Search over biaxial strain in the (111) plane for a given minimum direct gap of AlF3 (ReO3 type)

The question is at which biaxial strain in the (111) plane the minimum direct gap of AlF3 (ReO3 type) comes to 9.438 eV, within 0.010 eV. The runs use r2SCAN in Quantum ESPRESSO 7.5. Before these calculations, the structures had been relaxed with PBEsol. The choice of setting is limited to -0.75, 0, +0.75 and +1.5 %.

Start at +1.5 %. The run gives 9.202 eV. The value from the first run is too low. That run used an extreme setting, so only one direction is left. We take 0 % next. The result is 9.435 eV. The target 9.438 eV is met within the tolerance. The search ends here.